Calculations with PBEsol in Quantum ESPRESSO locate the pressure at which the density of AlAs (zinc blende) comes to 3.80 g/cm³, accepting a deviation of 0.01 g/cm³. We compute this quantity only at 0, 1, 2 and 3 GPa.

At 0 GPa, the calculation yields 3.71 g/cm³.

With the current value too low, we turn to 2 GPa, because pressure raises the density. This run yields 3.80 g/cm³. The result meets the tolerance, and no further runs are needed.